## A target band gap among crystals of three elements

Which of 10 crystals of three elements has a band gap of 2.61 eV, within 0.20 eV? The band gap is calculated for one candidate at a time, with GLLB-SC in GPAW 26.7.0. Structure relaxation was done earlier, with r2SCAN. For all candidates, the mean atomic mass is known in advance. The values are as follows.

| candidate | structure | mean atomic mass (u) |
|---|---|---|
| CaPbF6 | Fm-3m | 45 |
| AlInP2 | R3m | 51 |
| In2AsP | P-4m2 | 84 |
| Hf3PbO8 | Immm | 73 |
| NaCO2 | P2_1/c | 17 |
| SrSbH | R3m | 70 |
| AlIn3N4 | C2/m | 53 |
| Ge3SnTe4 | Cm | 106 |
| Al3InN4 | P3m1 | 31 |
| SrCu2O2 | I4_1/amd | 49 |

In crystals of three elements, the mean atomic mass and the band gap mostly move in opposite directions, as earlier results show. Those with a higher mean atomic mass thus tend to have a smaller band gap. This guided the search.

The first calculation, for Ge3SnTe4, gives 0.82 eV. The result is too low. The next crystal, In2AsP, has a lower mean atomic mass of 84 u. It yields 0.59 eV. The result for In2AsP goes against the rule of thumb. It lies further from the target. Factors other than the mean atomic mass matter as well. The search goes on. To bring the value up, a lower mean atomic mass was needed. AlInP2, at 51 u, was calculated and returned 2.43 eV. This crystal is therefore the one sought.